Here we search 12 crystals that contain silicon for one with a formation energy of -0.56 eV/atom, accepting a deviation of 0.10 eV/atom. The calculations, made one candidate at a time, use SevenNet-0 in SevenNet.

Before we begin, it is helpful to see the mean nearest-neighbour distance of each candidate. The values in the table come from earlier calculations.

| candidate | structure | mean nearest-neighbour distance (Å) |
|---|---|---|
| Zr2SiN4 | Cc | 1.8928 |
| Cd2SiO4 | Imma | 1.9361 |
| Si2Ge3Pb | Imm2 | 2.5001 |
| TiSi2 | Fddd | 2.5554 |
| TiSiO4 | P4_122 | 1.6887 |
| Ni2Si | Pnma | 2.3244 |
| CoPtW8Si2 | P422 | 2.5016 |
| WSi2 | P6_422 | 2.5735 |
| ZrSiO4 | Pmmm | 1.9013 |
| HfSi2SnO8 | I-4m2 | 1.7251 |
| SiO2 | P4_12_12 | 1.6244 |
| ZrSiO4 | Pmma | 1.7420 |

Earlier results for crystals that contain silicon show that those with a larger mean nearest-neighbour distance mostly have a higher formation energy. We use this trend to guide our choice. We begin with Cd2SiO4. Its formation energy comes out as -1.64 eV/atom. We are below the target, so we look for a larger mean nearest-neighbour distance. The choice falls on Ni2Si, with 2.3244 Å, which gives -0.56 eV/atom. The result for Ni2Si, -0.56 eV/atom, is close enough to the target of -0.56 eV/atom. In total, two runs were needed.